Our goal is an effective hole mass of 0.660 mₑ for AlN (wurtzite), within 0.002 mₑ, and the setting we can change is the biaxial strain in the (0001) plane. We find it by running PBEsol calculations in VASP 6.6.1. Only the following settings are open to us for calculations: -2.25, -1.5, -0.75 and 0 %. Any answer must come from one of these.

The search starts at 0 %, where the result is 0.656 mₑ. With −1.5 %, the next run gives 0.771 mₑ. We chose this setting because the first run, made at one end of the range, gave a value that was too low, which leaves only the settings on one side.

The target lies between the results at −1.5 % and 0 %, so the next run is at −0.75 %, which lies between them. It gives 0.666 mₑ. Here no available setting gives the target. The neighbouring settings −0.75 % and 0 % give results on either side of 0.660 mₑ, yet both fall outside the tolerance. The nearest result comes from 0 %, which gives 0.656 mₑ. If we draw a straight line between the two results, it meets the target at about −0.30 %.

Here is a summary of each run in this example, in the same order as they were carried out.

| strain (%) | hole mass (mₑ) |
|---|---|
| 0 | 0.656 |
| −1.5 | 0.771 |
| −0.75 | 0.666 |